Let's find, for KBr (rock salt), the volume per atom at which the pressure is 1.5 GPa, allowing 0.1 GPa either way. The calculations are done with BLYP in the unnamed plane-wave code. Here the choice is fixed in advance: a run is possible at 33.781, 35.218, 35.937 and 37.374 Å³ and at no other setting.

At 33.781 Å³, the first calculation comes out at 2.8 GPa. Here is the reasoning. The value is too high, and a smaller volume means a higher pressure. Following that, we pick 35.218 Å³ and get 1.9 GPa. From a linear estimate based on the last two runs, the target should be near 35.86 Å³, so the next run is at 35.937 Å³, the nearest available, giving 1.5 GPa. Here the result is inside the tolerance, and the search is done after three runs.